## Minimum direct gap across crystals of space group P4/mmm: locating a target value

The candidates are 13 crystals of space group P4/mmm, and the target is a minimum direct gap of 1.20 eV, within 0.07 eV. Calculations with SCAN in GPAW 26.7.0 treat them one at a time. Before these calculations, the geometries were relaxed with PBEsol.

The search can draw on the mean atomic mass, which is known for every candidate:

```
candidate  mean atomic mass (u)
Sr2ZrTiO6                  41.0
K3BaSe2Br                  70.4
ZrTiPb2O6                  64.9
Na2CaOF2                   23.3
MgZrAl2O6                  26.5
ScInN2                     46.9
BaZrAl2O6                  37.9
Ba2HfTiO6                  59.7
ZrAl2PbO6                  44.8
K3BaSe2I                   77.1
Sr2TiSnO6                  43.8
Sr2HfTiO6                  49.8
CsPbBrCl2                  98.2
```

For crystals of space group P4/mmm, earlier results link a higher mean atomic mass with a smaller minimum direct gap in most cases, which indicates where to look next. Calculation starts with MgZrAl2O6, whose minimum direct gap comes out at 3.11 eV. Since the result exceeds the target, the next choice is K3BaSe2I, whose mean atomic mass of 77.1 u is higher. It yields 1.24 eV. This crystal is the one sought, which ends the search after two runs.